For Li8HfO6 (R-3), we look for the share of Li replaced by Na that brings the mean nearest-neighbour distance to 2.1000 Å, allowing a tolerance of 0.0080 Å. Each run is a PBEsol calculation in VASP. For this question, results are available only for 0, 12.5, 62.5, 75 and 100 %.

The first run, at 12.5 %, gives 1.9338 Å.

The value is below the target. With only one run we cannot yet tell the direction, so we try 62.5 % next, which gives 2.0797 Å.

Fitting a straight line to the last two points, we expect the target at roughly 69 %. The closest available choice, 75 %, yields 2.0986 Å.

That lies close enough to the target of 2.1000 Å, and the search is complete after three runs.